I search 13 crystals that contain oxygen for an elastic constant C11 of 308.6 GPa, within 9.0 GPa, calculating each candidate in turn with SevenNet-0 in SevenNet. From earlier calculations I already have the formation energy for every candidate:

```
candidate           formation energy (eV/atom)
Lu2Hf2O7 (Fd-3m)                         -3.59
Cd4HgO5 (I4/m)                           -0.87
LiSn2BiO6 (R3)                           -1.59
Lu2YAlO6 (R-3)                           -3.38
AlIn3C2O2 (P3m1)                         -0.28
Mg2Cu2CO (R3m)                           -0.08
Os2As2O7 (Fd-3m)                         -0.82
TiNb2O6 (P-3m1)                          -2.51
BaZrAl2O6 (P4/mmm)                       -2.87
ZnPdPb2O6 (R3)                           -0.87
YScAlInO6 (R3)                           -2.82
CdO (zinc blende)                        -1.03
BaNaTa2O6 (P4/mmm)                       -2.80
```

Earlier results for crystals that contain oxygen show that those with a higher formation energy mostly have a smaller value of elastic constant C11. I use this to choose the next candidate.

First I calculate AlIn3C2O2 and get 151.3 GPa. Since this falls short, the next candidate should have a lower formation energy. I choose TiNb2O6, at -2.51 eV/atom, and get 283.5 GPa. From the last two results, a linear estimate puts the target at a formation energy of about -2.93 eV/atom. Among the remaining crystals, BaZrAl2O6 is closest with -2.87 eV/atom. It gives 303.7 GPa. This is the crystal I was looking for, so the search ends here.